We look for the biaxial strain in the (001) plane that brings the in-plane stress of BaCaTi2O6 (Fm-3m) to 5.39 GPa within 0.60 GPa, using rigid-ion Morse in LAMMPS 22 Jul 2025. The set of possible settings consists of -2.4, -1.2, +1.2 and +2.4 % and nothing in between.

We begin with -1.2 %. The result is -3.18 GPa. We know that more stretching needs more tensile stress. With the current value too low, this points to +2.4 %, which yields 5.37 GPa. This matches the target 5.39 GPa within the tolerance, so no further run is needed. The search uses two runs.